Thickness of a film with (100) faces needed for a chosen band gap in Si2CN4 (Aea2)

I want the thickness of a film with (100) faces at which the band gap of Si2CN4 (Aea2) reaches 3.746 eV, within 0.003 eV. I calculate it with PBE in GPAW. Only 5.5, 8.3, 11.1 and 13.8 Å can be computed, so I stay with those.

At 5.5 Å the result is 3.564 eV. I started at one end of the available settings and the value was too low. Every remaining setting lies on one side. With 11.1 Å the value is 3.744 eV. That is within the tolerance, so I stop here.